This search seeks the strain along [001] under uniaxial stress for which Si3Ge4Sn (P-4m2) has a minimum direct gap of 0.355 eV, with a tolerance of 0.004 eV. Each run is a PBE calculation performed in PySCF. Within this study, a crystal can be evaluated at -1.6, -0.8, 0, +0.8 and +1.6 % only.

Starting at 0 %, one obtains 0.306 eV. As the result falls short of the target and its dependence on the setting is not yet known, a second point is taken at +0.8 %, which gives 0.329 eV. According to a linear estimate based on the last two runs, the target should be met at about +1.70 %. At +1.6 %, the nearest setting that can be used, the result is 0.353 eV. This is within the tolerance around the target, and no further runs are needed. The search required three runs in total.